Using SIESTA with AM05, candidates among 14 films with (11-20) faces are calculated one by one until one has an electron affinity of 3.58 eV, within 0.10 eV. Relaxation of the structures was done separately, with r2SCAN, before the runs listed here.

Known band gap values for the candidates, from earlier calculations:

| candidate | crystal structure | film | band gap (eV) |
|---|---|---|---|
| Al2InPN2(11-20) | P3m1 | 6.9 Å | 0.6 |
| Al4GaAsP4(11-20) | R3m | 3.9 Å | 2.2 |
| CdSnPbTe3(11-20) | P3m1 | 4.4 Å | 0.9 |
| Zn2Cd3Se2S3(11-20) | R3m | 8.1 Å | 2.0 |
| Ti2Pt2SiGe(11-20) | R3m | 10.4 Å | 0.2 |
| WO3(11-20) | P6/mmm | 12.4 Å | 0.6 |
| CdPbTeS(11-20) | R3m | 8.4 Å | 1.2 |
| AlGa4P5(11-20) | R3m | 7.7 Å | 1.2 |
| Cd4TeS3(11-20) | R-3m | 7.8 Å | 0.4 |
| LiNbO3(11-20) | R3c | 5.1 Å | 3.5 |
| LaLuO3(11-20) | P3m1 | 7.5 Å | 3.2 |
| Ca2PI(11-20) | R-3m | 8.6 Å | 1.7 |
| Cd5SeS4(11-20) | R3m | 4.2 Å | 2.4 |
| MnZn4Se5(11-20) | R3m | 4.1 Å | 1.2 |

Choice of candidate uses a trend from earlier results: among films with (11-20) faces, those with a larger band gap mostly have a smaller electron affinity.

For WO3(11-20), taken first, the electron affinity is 6.27 eV.

To bring the value down, Cd5SeS4(11-20) is chosen (band gap 2.4 eV, larger). Result: 3.43 eV.

Linear estimate: target at a band gap near 2.3 eV. Of the remaining candidates, Al4GaAsP4(11-20) at 2.2 eV comes closest. Result: 3.52 eV.

This crystal fits the target, and the search ends after three runs.